The aim is to find, among 10 crystals that contain ruthenium, a crystal with a Fermi velocity of 3.061 ×10⁵ m/s, allowing 0.100 ×10⁵ m/s. Calculations with LAK in VASP are done for one candidate after another. The structures used here had previously been relaxed with PBE.

The following table gives the mean atomic mass, already available for all candidates.

\begin{tabular}{lr}
\hline
candidate & mean atomic mass (u) \\
\hline
AlCuRu (I4mm) & 63.9 \\
TaRu2W (Pmmm) & 141.7 \\
TaNbRu2 (Pmmm) & 119.0 \\
AlCoRu (I4mm) & 62.3 \\
Ni2RuSi (Heusler) & 61.6 \\
Co2NiRu (P-6m2) & 69.4 \\
AlRhRu (I4mm) & 77.0 \\
Al2RhRu (P4/mmm) & 64.5 \\
RuRe (P-3m1) & 143.6 \\
Ag2AuRu (Pmm2) & 128.4 \\
\hline
\end{tabular}

Among crystals that contain ruthenium, a higher mean atomic mass has mostly gone together with a higher Fermi velocity in earlier results, and the search makes use of this. A first calculation on RuRe yields 5.719 ×10⁵ m/s. Being above the target, this result leads us to Co2NiRu, which has a lower mean atomic mass of 69.4 u. The calculation returns 2.983 ×10⁵ m/s. Since this result falls within the tolerance, this is the crystal that was sought, found after two runs.